Suppose we need a band gap of 0.54 eV, within 0.07 eV, and have 11 crystals of space group P3m1 to choose from. Using PW91 in GPAW 26.7.0, we calculate the band gap of one candidate after another. Before these calculations, the structures had been relaxed with a different method, r2SCAN. Here are the candidates with their known mean atomic mass:

<table>
<tr><th>candidate</th><th>mean atomic mass (u)</th></tr>
<tr><td>Y3Al2BN6</td><td>34.6</td></tr>
<tr><td>Cd4Te3Se</td><td>113.9</td></tr>
<tr><td>SrGaGeH</td><td>57.7</td></tr>
<tr><td>Al2Ga2SbAs3</td><td>67.5</td></tr>
<tr><td>Si2GeSn</td><td>61.9</td></tr>
<tr><td>Ga4SbAs3</td><td>78.2</td></tr>
<tr><td>InCuAu2Sn</td><td>138.2</td></tr>
<tr><td>InCuAu2Sb</td><td>138.8</td></tr>
<tr><td>GeSn2Te2Se</td><td>107.4</td></tr>
<tr><td>Sc3Al2BN6</td><td>23.6</td></tr>
<tr><td>Al4SbAs3</td><td>56.8</td></tr>
</table>

We can use a trend from earlier results: in crystals of space group P3m1, a higher mean atomic mass usually comes with a smaller band gap. Starting with Cd4Te3Se, we get a band gap of 0.33 eV. Too low. We pick a crystal with a lower mean atomic mass, GeSn2Te2Se (107.4 u), and get 0.38 eV. That is too low, so the next crystal should have a lower mean atomic mass: Ga4SbAs3, with 78.2 u. It gives 0.00 eV. The result for Ga4SbAs3 moved away from the target, against the rule of thumb, so mean atomic mass is not all that counts. We continue the search. Since the value is too low, the next candidate has a lower mean atomic mass: Al4SbAs3 with 56.8 u, giving 0.60 eV. That is close enough to the target of 0.54 eV, so this crystal is the answer.